**Finding the pressure at which MgO (rock salt) reaches a target minimum direct gap**

Using VASP with B3LYP, we search for the pressure that gives MgO (rock salt) a minimum direct gap of 7.039 eV, accepting any result within 0.010 eV of this value. As a preliminary step, the crystal structures had been relaxed with PBEsol, and these structures were then used unchanged. Runs are available at 0, 1.5, 3 and 4.5 GPa and at no other setting.

At 4.5 GPa, the starting point of the search, the result is 7.234 eV. With the first run placed at the outermost setting and its result above the target, every remaining candidate lies on one side. The next step is 3 GPa, and it gives 7.139 eV. The linear estimate from the last two runs places the target at roughly 1.4 GPa, so the next run is made at 1.5 GPa, the nearest setting available. It gives 7.042 eV. The result therefore agrees with the target of 7.039 eV within the tolerance, and no further runs are needed.